# AlTlAsP (P3m1): share of As replaced by Sb needed for a given volume per atom

Goal: find the share of As replaced by Sb at which the volume per atom of AlTlAsP (P3m1) reaches 26.227 Å³, within 0.100 Å³. Calculated with PBEsol in VASP. The available settings are 0, 25, 50, 75 and 100 %. Nothing in between can be run.

First calculation at 100 % gives 27.493 Å³.

The first run used the setting at one end of the range. Its value was too high. Only settings on one side are left, so 50 % is next. It gives 26.179 Å³.

That is within the tolerance. We stop here.

Interpolated: 26.227 Å³ exactly at about 51.8 %.